This search looks for the biaxial strain in the (10-10) plane that gives TiSi3O8 (P3m1) a minimum direct gap of 4.312 eV, within 0.040 eV. Each run is a calculation with r2SCAN in VASP 6.6.1. Runs were possible at a fixed set of values, namely 0, +1.5, +3 and +4.5 %.

A first run at 0 % returns 4.830 eV. Starting at one end of the range gave a value above the target. The search can now only go in one direction. It continues with +3 %. The result there is 4.443 eV. A linear estimate from the last two runs puts the target near +4.0 %. We run at +4.5 %, the nearest setting. The result is 4.221 eV. The target of 4.312 eV sits between two neighbouring settings, +3 % and +4.5 %. Both results stay outside the tolerance. So the search ends without a hit. The closest result belongs to +4.5 %: 4.221 eV. A straight line between the two points meets the target at about +3.9 %.